Calculations with PBE in Quantum ESPRESSO are used to establish the share of Zr replaced by Nb that gives ZrN (rock salt) a density of states near the Fermi level of 0.433 states/eV per atom, to within 0.010 states/eV per atom. Only the settings 0, 25, 50, 75 and 100 % can be used for runs.

Starting at 0 %, the calculation yields 0.339 states/eV per atom. The first run was made at an extreme of the available settings, and the value obtained was too low. Only the settings on one side therefore remain, and 25 % is taken next. It gives 0.410 states/eV per atom.

Since the target was approached but not reached, the search is continued to 75 %, where 0.483 states/eV per atom is obtained. From a straight line through the two latest points, the target is expected at about 41 %. A run at 50 %, the nearest possible setting, gives 0.437 states/eV per atom. Agreement with the target within the tolerance is reached, and the search is closed, four runs having been made.